# Target mean nearest-neighbour distance among crystals that contain yttrium

This record asks which of 14 crystals that contain yttrium has a mean nearest-neighbour distance of 2.648 Å, to within 0.050 Å. The mean nearest-neighbour distance is calculated for one candidate at a time with r2SCAN in VASP 6.6.1.

For reference, the mean atomic mass of every candidate is given below.

\begin{tabular}{lr}
\hline
candidate & mean atomic mass (u) \\
\hline
Y4AlGaSb6 (Pm) & 99 \\
LaY (R3m) & 114 \\
YAl3O6 (R3) & 27 \\
YAgSe2 (P2\_12\_12\_1) & 89 \\
YSc2N3 (P-3m1) & 37 \\
Y4Zr3HfO14 (R-3m) & 47 \\
YScAl2N4 (R-3m) & 30 \\
Ca2YNbO6 (Cc) & 36 \\
YSb (NiAs type) & 105 \\
YAgTe2 (P3m1) & 113 \\
YScSi2O7 (C2) & 27 \\
NaLiY2S4 (Cm) & 42 \\
Y3InC (Pm-3m) & 79 \\
YNiSb (half-Heusler) & 90 \\
\hline
\end{tabular}

Among crystals that contain yttrium, a higher mean atomic mass has mostly gone with a larger mean nearest-neighbour distance in earlier results. The search used this as a guide.

YNiSb is calculated first and gives 2.742 Å. As the result exceeds the target, the next candidate has a lower mean atomic mass. YAgSe2 (89 u) yields 2.750 Å. Against expectation, YAgSe2 took the result away from the target. Clearly more than mean atomic mass is involved. The search proceeds with the remaining candidates. To bring the value down, a candidate with a lower mean atomic mass is needed. Y3InC, whose mean atomic mass is 79 u, gives 2.663 Å. That matches 2.648 Å closely enough, so the search stops after three runs.